At which share of In replaced by Al does the volume per atom of GaInP2 (Cm) come to 21.4 Å³, within 0.1 Å³? Calculations with PET-MAD-S 1.6, carried out in UPET, are used to answer this. Only the settings 0, 33.3, 66.7 and 100 % are available for the runs.

A first run is made at 33.3 %. It gives 22.1 Å³.

The result lies above the target, and one run alone does not indicate the direction of change. A second run at 0 % gives 22.9 Å³.

The straight line through the two most recent results meets the target at roughly 62 %. At 66.7 %, the nearest setting available, the result is 21.4 Å³.

This lies within the tolerance of the target value, and no further runs are needed.